**Search over biaxial strain in the (111) plane for a target density in LaAlO3 (cubic perovskite)**

We run VASP 6.6.1 with PBE+D4 at several values of the biaxial strain in the (111) plane until the density of LaAlO3 (cubic perovskite) lies within 0.02 g/cm³ of 6.66 g/cm³. The setup permits runs at -2, -1, 0, +1 and +2 %. No intermediate or further settings enter the calculation.

Starting at 0 %, we find 6.56 g/cm³. The current value is too low. Since stretching a crystal usually lowers its density, the search moves to -1 %, which gives 6.66 g/cm³. The result meets the target of 6.66 g/cm³ within the tolerance, so the search stops here.